## Screening crystals of space group I-4m2 that contain phosphorus for a specified longitudinal speed of sound

Which of 12 crystals of space group I-4m2 that contain phosphorus has a longitudinal speed of sound of 6.211 km/s, within 0.050 km/s? We calculate the longitudinal speed of sound with PET-OMAD-S in UPET, one candidate at a time.

We know the mean atomic mass of all candidates in advance, as the table below shows.

| candidate | mean atomic mass (u) |
|---|---|
| AlGa2P3 | 43 |
| Al2InAs2P | 58 |
| Ga2BP3 | 41 |
| Al2In3P5 | 55 |
| Al2GaAsP2 | 43 |
| Al3Sb2P | 59 |
| In2BP3 | 56 |
| AlGa2As2P | 58 |
| AlIn4P5 | 64 |
| Ga3As2P | 65 |
| In2BBi2P | 115 |
| Al3As2P | 44 |

The choice of the next candidate follows a trend seen in earlier results for crystals of space group I-4m2 that contain phosphorus: a higher mean atomic mass mostly comes with a lower longitudinal speed of sound.

The first candidate is Ga3As2P, and its longitudinal speed of sound comes out as 4.917 km/s. This result is too low, so we turn to a crystal with a lower mean atomic mass: Ga2BP3, whose mean atomic mass is 41 u. It gives 6.786 km/s. A straight line through the last two results puts the target at a mean atomic mass of about 48 u. Among the remaining candidates, Al3As2P comes nearest (44 u), and it gives 6.087 km/s. Too low a value calls for a lower mean atomic mass. With 43 u, AlGa2P3 fits, and its calculation yields 6.245 km/s. Here the result agrees with the target of 6.211 km/s, which identifies this crystal as the one sought.